# Screening crystals that contain vanadium for a target formation energy

I search 10 crystals that contain vanadium for a formation energy of −0.734 eV/atom, within 0.040 eV/atom, calculating each candidate in turn with r2SCAN in the unnamed code.

I list below the known volume per atom of the candidates, as obtained in earlier calculations.

| candidate | volume per atom (Å³) |
|---|---|
| Ti2VSi2 (P4/mbm) | 14.43 |
| Nb2V2CN3 (Imm2) | 9.89 |
| VAl2Ge (P4/mmm) | 14.80 |
| VSi3 (I4/mmm) | 12.65 |
| TaVN (P4/nmm) | 11.53 |
| TiTaVC2 (R3m) | 11.58 |
| V6AlSn (Pm-3) | 14.36 |
| V3Pd2 (I4/mmm) | 13.90 |
| TiVO4 (Pnc2) | 9.92 |
| TaNbVC3 (C2/m) | 10.48 |

I choose the next candidate using a trend seen earlier for crystals that contain vanadium: where the volume per atom is larger, the formation energy is mostly higher as well.

The first candidate is VAl2Ge, with a formation energy of −0.055 eV/atom. The result is above the target. Next is V3Pd2, with a smaller volume per atom of 13.90 Å³, which gives −0.226 eV/atom. A linear estimate from the last two results gives a volume per atom of roughly 11.23 Å³. The closest remaining candidate is TaVN (11.53 Å³), which yields −1.000 eV/atom. Drawing a straight line through the last two points, I expect the target near a volume per atom of 12.34 Å³. I take VSi3, at 12.65 Å³ the nearest one left, and get 0.188 eV/atom. The straight line through the last two results crosses the target at a volume per atom near 11.78 Å³. The nearest candidate still open is TiTaVC2, with 11.58 Å³, and its result is −0.726 eV/atom. The result lies within the tolerance, so this crystal is the one sought.